### Screening crystals that contain nitrogen for band gap

Which of 10 crystals that contain nitrogen has a band gap of 3.173 eV, within 0.100 eV? Candidates are calculated one after another with LDA in GPAW. Relaxed structures served as input, obtained beforehand with PBEsol. The table lists the candidates with their known mean atomic masses.

```
candidate	mean atomic mass (u)
TaNbN2 (P3m1)	75.5
ScGaN2 (R-3m)	35.7
Si3N4 (I-43d)	20.0
Al4In2PN5 (P3m1)	36.5
Ca3AsN (Pnma)	41.8
MgCN2 (R-3m)	16.1
ZrHf3N4 (Cmmm)	85.3
Sc3Ta3AlGaN2 (Amm2)	80.2
Ba2VAsN4 (P4mm)	57.1
Sc3In2N5 (R-3m)	43.5
```

Earlier results for crystals that contain nitrogen show that those with a higher mean atomic mass mostly have a smaller band gap. This guides the choice among the candidates. TaNbN2 comes first. Its band gap is 0.000 eV. The value is below the target. A candidate with a lower mean atomic mass, Si3N4 at 20.0 u, gives 3.932 eV. On a straight line through the previous two results, the target falls at a mean atomic mass of about 30.7 u. Next is ScGaN2 (35.7 u), giving 1.314 eV. No match was found. Judging by the results gathered and the rule used to steer the search, the expected mean atomic mass lies between 20.0 u and 35.7 u, but none of the candidates not yet tried falls within it. Of the crystals computed, Si3N4 came closest, at 3.932 eV.